This search runs through 9 crystals that contain tin one by one. It stops at a Debye temperature of 355.3 K, within 10.0 K. All calculations use PET-OMat-S in UPET 0.3.1. Known values of the volume per atom, from earlier calculations, are as follows:

| candidate | volume per atom (Å³) |
|---|---|
| V4Ni4Si3Sn (P-43m) | 14.453 |
| La3Sn (Cu3Au type) | 32.039 |
| ScZnAlSnN4 (Pm) | 13.206 |
| CoCuPdSn (P3m1) | 16.737 |
| Si5Sn2 (R3m) | 24.477 |
| Mg6SiSn2 (Immm) | 24.613 |
| CdSnAs2 (R-3m) | 23.467 |
| CdSnPbCl6 (P312) | 29.635 |
| InSnBi (I4mm) | 29.507 |

Earlier results for crystals that contain tin show a trend. Those with a larger volume per atom mostly have a lower Debye temperature. This guides the choice.

The search starts with Si5Sn2. The result is 379.2 K. The value lies above the target. A candidate with a larger volume per atom is needed. Mg6SiSn2, at 24.613 Å³, gives 354.0 K. The result matches 355.3 K. This crystal is the answer.